Strain along [1-100] under uniaxial stress and the volume per atom of CuAuSn2 (P-3m1)

For CuAuSn2 (P-3m1), the strain along [1-100] under uniaxial stress is sought that gives a volume per atom of 20.32 Å³ to within 0.01 Å³. Each setting is evaluated with PBEsol in VASP 6.6.1. Runs can be carried out at -3, -1.5, 0, +1.5 and +3 %, and at no other settings.

The first run, at 0 %, gives 20.29 Å³. As the result is too low and stretching a crystal usually gives it more volume, the search moves to +3 %. That run gives 20.42 Å³. The runs at 0 % and +3 % fall on either side of the target. A run at +1.5 %, between them, gives 20.34 Å³. The target 20.32 Å³ falls between the results for 0 % and +1.5 %, which are adjacent settings. Both miss the tolerance. Closest: +1.5 %, at 20.34 Å³. A straight line between the two results crosses the target near +0.9 %.